# Finding the biaxial strain in the (10-10) plane that gives Sc (hcp) a desired density

At which biaxial strain in the (10-10) plane does the density of Sc (hcp) come to 2.94 g/cm³, within a tolerance of 0.01 g/cm³? To answer this, a series of r2SCAN calculations was run in the unnamed plane-wave code. Calculations are available only at 0, +0.75, +1.5 and +2.25 %, so the answer can be given only in terms of these settings.

The first run, at 0 %, gives 3.00 g/cm³.

The value obtained so far is too high, and since stretching a crystal usually lowers its density, the next run was placed at +1.5 %, which gave 2.94 g/cm³. Since this agrees with the target of 2.94 g/cm³ within the tolerance, no further runs are needed.